Among 14 crystals of space group P3m1, a crystal is sought whose band gap equals 2.25 eV, within 0.10 eV. Each candidate is calculated in turn with HSE06 in VASP. The geometries come from an earlier relaxation with PBEsol. The table below gives the mean atomic mass of each candidate, which is available in advance.

| candidate | mean atomic mass (u) |
|---|---|
| AlGaInN3 | 42 |
| GaInSbN | 80 |
| MgCo2O3 | 32 |
| AlGa5P6 | 47 |
| ZnCdSeS | 72 |
| InBSb2 | 92 |
| Al2InAsP2 | 51 |
| Zn4TeSe3 | 78 |
| Sc3Al2InN6 | 32 |
| ScAl3N4 | 23 |
| AlIn2Sb2N | 86 |
| CdHgTeSe | 130 |
| GaIn2P3 | 65 |
| InAuSb2 | 139 |

Earlier results for crystals of space group P3m1 show that those with a higher mean atomic mass mostly have a smaller band gap, and this guides the choice.

The search starts with Al2InAsP2, whose band gap is found to be 1.39 eV.

Because the last result is too low, MgCo2O3 is chosen next for its lower mean atomic mass, 32 u. It yields 2.22 eV.

Since its value falls within the tolerance, this crystal is the one sought.